### A search over crystals that contain barium for a chosen volume per atom

We search 12 crystals that contain barium for a volume per atom of 13.1 Å³, allowing a deviation of 1.0 Å³. The calculations, one candidate at a time, use LDA in VASP 6.6.1.

The mean atomic mass of every candidate is known in advance and is given in the following table.

```
candidate         structure  mean atomic mass (u)
BaHg               wurtzite                 169.0
BaS               CsCl type                  84.7
BaSn3              P6_3/mmc                 123.4
BaH2                   Pnma                  46.4
BaTiO3                 Amm2                  46.6
BaSrMgWO6             F-43m                  52.9
BaTlO3     cubic perovskite                  77.9
K3Ba                  Fm-3m                  63.7
BaSi2             CdI2 type                  64.5
Ba2ScCuO4            P4/mmm                  55.9
BaS               NiAs type                  84.7
BaSrI4               P4/mmm                 122.1
```

For crystals that contain barium, earlier results suggest that a higher mean atomic mass mostly goes with a larger volume per atom. This trend helps us decide which candidate to try next.

1. The calculation for BaSn3, our first candidate, yields 29.7 Å³.
2. Too high. A crystal with a lower mean atomic mass should bring us closer, so we try BaS (CsCl type) with 84.7 u, which gives 26.6 Å³.
3. Because the value is above the target, we look for a lower mean atomic mass and take BaSrMgWO6 (52.9 u). Its result is 12.4 Å³.

The search among the crystals is complete, since this one meets the target of 13.1 Å³.